This search covers 10 crystals that contain silver. The target is a Fermi velocity of 12.453 ×10⁵ m/s, within 0.400 ×10⁵ m/s, and each candidate gets its own optB88-vdW run in VASP. Before the calculations, the structures were relaxed with PBEsol. The mean atomic mass of each candidate is already known:

\begin{tabular}{lrr}
\hline
candidate & structure & mean atomic mass (u) \\
\hline
NbAg & P4/mmm & 100 \\
In3Ag & I4/mmm & 113 \\
CoCuAg2 & P2/m & 85 \\
Zr2Ag & I4/mmm & 97 \\
InAgPI & R3m & 95 \\
CoAg & WC type & 83 \\
MgZnAgSn & F-43m & 79 \\
Mg2AgAu & P4/mmm & 88 \\
AgAuHg2 & Pmm2 & 177 \\
Zn2AgAu & P4/mmm & 109 \\
\hline
\end{tabular}

Among crystals that contain silver, mean atomic mass and Fermi velocity mostly rise together: a higher mean atomic mass tends to mean a higher Fermi velocity. This guides our choice.

First candidate: InAgPI, with 5.077 ×10⁵ m/s. The value is below the target. We move to a higher mean atomic mass and try In3Ag (113 u), which gives 12.494 ×10⁵ m/s. In3Ag reaches 12.494 ×10⁵ m/s and meets the target. In all, two runs were needed.